At what biaxial strain in its plane does the ionisation energy of HfSn2S6 (single layer) reach 6.740 eV, within 0.003 eV? We answer this with PBEsol calculations in Quantum ESPRESSO 7.5. Runs are limited to 0, +1.2, +2.4 and +4.8 %, and no intermediate settings are available.

A first calculation is made at +2.4 % and gives 6.734 eV.
This is too low, and a single run does not show which way to go, so a second run is made at 0 %. It gives 6.585 eV.
The last step went the wrong way, so the next run is at +4.8 %, on the other side. It gives 6.742 eV.
This agrees with the target of 6.740 eV within the tolerance, and the search ends after three runs.